## Transverse strain of TiPd3 (Cu3Au type) as a function of strain along [001] under uniaxial stress

Target: a transverse strain of -0.540 % ± 0.060 % for TiPd3 (Cu3Au type). Setting varied: strain along [001] under uniaxial stress. Method: vdW-DF-cx in SIESTA. Runs are available only at -1.6, -0.8, +0.8 and +1.6 %.

The first run, at -1.6 %, gives 0.600 %. The current value is too high, and a crystal that is stretched in one direction usually shrinks across it. This points to -0.8 % as the next setting. It gives 0.288 %. The last two results, joined by a straight line, point to about +1.32 %. We run the nearest available setting, +1.6 %, and obtain -0.519 %. The search is complete after three runs, since this value is within the tolerance.

All runs are collected in the following table, in the order of calculation.

| strain (%) | transverse strain (%) |
|---|---|
| -1.6 | 0.600 |
| -0.8 | 0.288 |
| 1.6 | -0.519 |